The task is to find the biaxial strain in the (110) plane at which CaF2 (fluorite) has a strain normal to the plane of 1.129 %, to within 0.300 %. The calculations use SCAN+rVV10 in VASP. Keep in mind that runs are possible only at -3, -1.5, +1.5 and +3 %.

The first run, at -3 %, gives 2.584 %. The current value is too high, and since a crystal that is stretched in a plane usually gets thinner across it, we choose -1.5 % for the next run. It yields 1.281 %. With this, we are within the tolerance of the target, and no further runs are needed.